**Finding a match for a specified mean nearest-neighbour distance among crystals of space group P-3m1**

The goal was to identify which of 15 crystals of space group P-3m1 has a mean nearest-neighbour distance of 2.95 Å to within 0.04 Å. For this purpose, the mean nearest-neighbour distance was calculated with PET-OMat-S in UPET, one candidate after another. The known values of the mean atomic mass for the candidates are collected in the following table.

| candidate | mean atomic mass (u) |
|---|---|
| AuPtSn2 | 157.37 |
| Nb4AlGaC2 | 61.54 |
| Ge3SeS2 | 60.16 |
| NbAlWC | 78.93 |
| KEuPt2As2 | 121.84 |
| In3Ag5 | 110.48 |
| HfTaNbC3 | 81.40 |
| Si5Ge | 35.51 |
| NbV2N3 | 39.47 |
| NiRu2 | 86.94 |
| CrWN2 | 65.96 |
| ScTiN2 | 30.21 |
| GaAuTe2 | 130.47 |
| Zr2NbN3 | 52.90 |
| Cs3Sb2I9 | 127.45 |

Earlier results for crystals of space group P-3m1 link a higher mean atomic mass to a larger mean nearest-neighbour distance in most cases, and this tendency served as a guide in choosing among them. The search started with KEuPt2As2, whose mean nearest-neighbour distance comes out as 2.77 Å. The value falls short of the target, and we therefore selected GaAuTe2, whose mean atomic mass of 130.47 u is higher. Its calculation gives 2.93 Å. Its value matches the target of 2.95 Å within the tolerance, so this is the crystal that was sought.